At what strain along [0001] under uniaxial stress does the band gap of KSrCO3F (P-6m2) come to 4.058 eV, within 0.010 eV? The runs below, done with PBE+D3(BJ)-ATM in the unnamed plane-wave code, answer this. Keep in mind that we can run it at 0, +1.5, +3 and +4.5 %, and at no other setting.

The first setting tried was +3 %, and it gave 4.085 eV.

This is above the target, but a single run doesn't show which way to move. A second run at 0 % gave 4.181 eV.

A linear estimate from the last two runs gives about +3.8 %. The next run was therefore at +4.5 %, the nearest available setting, with a result of 4.036 eV.

The search ends without a setting that meets the tolerance. The target of 4.058 eV falls between the results for +3 % and +4.5 %, which are neighbours among the available settings, yet neither is close enough. The nearer one is +4.5 %, with 4.036 eV, and a straight line between the two results reaches the target at about +3.8 %.